For AlInSn2O6 (R3), we look for the biaxial strain in the (0001) plane at which the volume per atom equals 12.57 Å³ within a tolerance of 0.01 Å³. The answer is found by running PET-OMat-S+D3(BJ) calculations in UPET 0.3.1 at several settings. Runs can be carried out at -1, -0.5, 0, +0.5 and +1 % and at no other settings.

At 0 %, the starting point, the calculation yields 12.50 Å³.

The result up to here was too low. Given that stretching a crystal usually gives it more volume, the appropriate next setting was +0.5 %, and it gave 12.57 Å³. That result lies close enough to the target of 12.57 Å³, and no further runs were needed.